This search goes through 11 crystals that contain nitrogen until one reaches a minimum direct gap of 5.9 eV within 0.1 eV. Calculations use PBE0@PBE in GPAW, one candidate at a time. All calculations start from structures relaxed with PBE. The candidates and their known mean atomic masses are listed here.

| candidate | structure | mean atomic mass (u) |
|---|---|---|
| AlB7N8 | Cm | 13.42 |
| SiGe3N4O2 | P1 | 33.40 |
| GeSn5N8 | Pm | 55.59 |
| Sr2NF | R-3m | 52.06 |
| Ge3Sn3N8 | R3 | 49.01 |
| Ta3N5 | Cmcm | 76.61 |
| Ga2InN3 | R3 | 49.38 |
| Zr3Ge3N8 | R3 | 43.12 |
| AlGaIn2N4 | Cm | 47.80 |
| HfSi2N4 | Pm | 41.53 |
| GaInN2 | P3m1 | 53.14 |

Previous results for crystals that contain nitrogen show mean atomic mass and minimum direct gap moving in opposite directions in most cases, with a higher mean atomic mass usually paired with a smaller minimum direct gap. This guides the selection. Starting with GeSn5N8, we obtain a minimum direct gap of 1.8 eV. Below the target, so the search turns to a lower mean atomic mass. AlB7N8, at 13.42 u, yields 6.0 eV. This is the crystal the search was looking for.